Using MACE-MPA-0 in MACE, we calculated the Debye temperature for one candidate at a time in order to find which of 11 crystals that contain tin reaches 484.84 K within 10.00 K. Earlier calculations provide the volume per atom of each candidate. These are collected in the following table.

| candidate | volume per atom (Å³) |
|---|---|
| Ni6Cu2AuSn3 (P-3m1) | 13.858 |
| BaSr2Sn3O9 (P-3m1) | 14.139 |
| VSnO4 (P-42_1m) | 11.399 |
| ZnAg2SnO4 (C2/m) | 14.209 |
| ZrSnO3 (cubic perovskite) | 14.687 |
| NaLiLa2Sn4O12 (Pm) | 13.138 |
| AgAu2Sn3 (P-6m2) | 23.951 |
| MgSnSeC (Aem2) | 20.729 |
| CoPtSn4 (P4/mmm) | 21.596 |
| Si9Sn5 (R3m) | 25.435 |
| HfSi2SnO8 (I-4) | 9.998 |

For crystals that contain tin, previous calculations indicate that those with a larger volume per atom mostly have a lower Debye temperature, and the next candidate was chosen on this basis.

1. VSnO4 was calculated first, with a Debye temperature of 580.07 K.
2. With the result above the target, the search moved to ZnAg2SnO4, whose volume per atom is larger at 14.209 Å³, and obtained 310.92 K.
3. Fitting a straight line to the last two results suggests a volume per atom of roughly 12.393 Å³. NaLiLa2Sn4O12, at 13.138 Å³, is the closest of the candidates left and gave 481.37 K.

As the value lies within the tolerance, this is the crystal sought, found after three runs.